The question is which biaxial strain in the (001) plane gives V3Se4 (C2/m) a density of states near the Fermi level of 0.58 states/eV per atom, within 0.01 states/eV per atom. Runs at several settings with PBEsol in GPAW answer it. For reference, the available settings are -1, 0, +1 and +2 %, and no others.

We begin at 0 %, which gives 0.54 states/eV per atom.
With the value too low and only one point so far, we add a run at +2 %, which gives 0.48 states/eV per atom.
The last two points define a straight line that meets the target at about -1.3 %. At -1 %, the closest available setting, the value is 0.58 states/eV per atom.
This lies within the tolerance, so the search ends after three runs.

Each run mentioned above is listed here, from first to last.

```
strain (%)  DOS within 0.2 eV of the Fermi level (states/eV per atom)
0                                                                0.54
2                                                                0.48
-1                                                               0.58
```